### Band gap across crystals of space group R3m

Target: a band gap of 1.36 eV, within 0.10 eV. The candidates are 10 crystals of space group R3m. We run r2SCAN+D4 calculations in VASP, one crystal after another. For each candidate, the volume per atom is known from earlier calculations. The table lists these values.

| candidate | volume per atom (Å³) |
|---|---|
| B2SbP | 14.7 |
| Al2Ga3As5 | 22.6 |
| Zn4CdSe2S3 | 21.7 |
| B12AsP | 8.9 |
| Al2Ga3N5 | 10.9 |
| Al2Ga3P5 | 20.1 |
| GaTe | 30.6 |
| BiSbSe3 | 28.3 |
| Hg4Te3Se | 33.6 |
| CdHgSeS | 27.2 |

We pick candidates using earlier results for crystals of space group R3m. In that group, a larger volume per atom mostly means a smaller band gap. Candidate 1 is Al2Ga3P5. It gives 1.78 eV. The result is above the target. The next candidate should have a larger volume per atom. We take Al2Ga3As5, whose volume per atom is 22.6 Å³, and get 1.40 eV. This is the crystal the search was after. It took two runs to find it.